Calculations with LDA in SIESTA 5.4.2 are used to find, among 9 crystals of space group R3m, a crystal with a density of 5.61 g/cm³, within 0.20 g/cm³. The candidates are treated one at a time. Values of the mean atomic mass, available beforehand for every candidate, are collected in the table below.

| candidate | mean atomic mass (u) |
|---|---|
| WSe2 | 113.9 |
| Zn2AsBr | 71.4 |
| In2SeS | 85.2 |
| BiAs | 142.0 |
| TiTaW5Mo | 155.5 |
| Zn2SbBr | 83.1 |
| MgCuPCl | 38.6 |
| Zn2PBr | 60.4 |
| Si6Ge3PbC4 | 45.8 |

Among crystals of space group R3m, a higher mean atomic mass has generally been found to accompany a higher density in earlier results. The selection of candidates is guided accordingly.

1. The search begins with Zn2PBr, for which the calculation gives 4.52 g/cm³.
2. To raise the result, a candidate with a higher mean atomic mass is selected, namely Zn2AsBr (71.4 u). It yields 4.98 g/cm³.
3. Drawing a straight line through the two most recent results, the target corresponds to a mean atomic mass of roughly 86.5 u. Among the candidates left, In2SeS, with 85.2 u, lies closest, and its calculation gives 5.30 g/cm³.
4. The result is below the target, which points to a crystal with a higher mean atomic mass. For WSe2, with a mean atomic mass of 113.9 u, the value obtained is 9.68 g/cm³.

The search ends here without success. On the basis of the results so far and the rule that directed the search, the wanted crystal would have a mean atomic mass between 85.2 u and 113.9 u. Among the candidates not yet tried, none lies in this interval. The closest value reached was In2SeS's, 5.30 g/cm³.